We want to find the strain along [001] under uniaxial stress at which NaNO2 (Imm2) has a uniaxial stress of -1.0 GPa, give or take 0.1 GPa. The runs use PBEsol in VASP. For this question the available settings are -1.6, -0.8, +0.8 and +1.6 %. Intermediate values cannot be run.

We start at -0.8 % and obtain -0.5 GPa. The result so far is too high, and more stretching needs more tensile stress. On that basis the search continues with -1.6 %, which returns -1.1 GPa. With this result inside the tolerance, the search is complete. It took two runs in total.